The question is at which pressure the Grüneisen parameter of MgSiO3 (R-3) reaches 1.20, within 0.01. I approached it with PBEsol calculations in VASP 6.6.1. It should be said that the calculations are restricted to 0, 3, 6, 9 and 12 GPa.

At 0 GPa, the calculation gives 1.31. Since the starting point was an extreme setting and the result was too high, the search can only move in one direction. The next candidate is 3 GPa, and it yields 1.27. Linearly, the target would be reached at about 8.2 GPa. The nearest setting available is 9 GPa, and it yields 1.22. Drawing a straight line through the two most recent points puts the target near 11.4 GPa, so the next run is at 12 GPa, the closest setting available, and it yields 1.20. The result is within the tolerance, which ends the search after four runs.